Which of 11 crystals of three elements has a band gap of 2.0 eV, within 0.2 eV? We calculate the band gap one candidate at a time with LDA in Quantum ESPRESSO 7.5. The calculations start from structures already relaxed with HSE06. The table below lists the known mean atomic mass of each candidate.

<table>
<tr><th>candidate</th><th>structure</th><th>mean atomic mass (u)</th></tr>
<tr><td>CaMg2Se3</td><td>P-3m1</td><td>54.3</td></tr>
<tr><td>SrCaF4</td><td>P4/mmm</td><td>33.9</td></tr>
<tr><td>BaSrO2</td><td>P-3m1</td><td>64.2</td></tr>
<tr><td>AlAgS2</td><td>P3m1</td><td>49.7</td></tr>
<tr><td>AlCuO2</td><td>R-3m</td><td>30.6</td></tr>
<tr><td>TaCd2N3</td><td>C2/m</td><td>74.6</td></tr>
<tr><td>Ca2SiO4</td><td>I4/mmm</td><td>24.6</td></tr>
<tr><td>AgGaS2</td><td>P3m1</td><td>60.4</td></tr>
<tr><td>GaCuSe2</td><td>I-42d</td><td>72.8</td></tr>
<tr><td>MgSiO3</td><td>Cmcm</td><td>20.1</td></tr>
<tr><td>SrGeO3</td><td>cubic perovskite</td><td>41.6</td></tr>
</table>

Earlier results on crystals of three elements guide the search. In that group, crystals whose mean atomic mass is higher mostly have a smaller band gap.

The first candidate is AgGaS2, and its band gap comes out as 0.7 eV. Too low, so we turn to a lower mean atomic mass and pick CaMg2Se3 (54.3 u). The result is 2.2 eV. With this the target 2.0 eV is reached, and this crystal is our answer. The search uses two runs.